This brief records a search for the pressure that brings the band gap of CsLiZnF4 (P4/mmm) to 6.50 eV, to within 0.01 eV, using mBJ as implemented in VASP. The geometries were not optimised in these runs but taken from relaxations performed with r2SCAN. Calculations are available only at the following settings: 0, 2, 4, 6 and 8 GPa.

A first calculation is made at 0 GPa, with the result 6.78 eV. An extreme setting was used for the first run, and the resulting value exceeded the target. The remaining settings all lie on one side of it. Of these, 2 GPa came next and gave 6.71 eV. On a linear estimate from the last two runs, about 8.0 GPa is required. The run at 8 GPa, closest to this, gives 6.50 eV. The target is thereby reached within the tolerance, which ends the search after a total of three runs.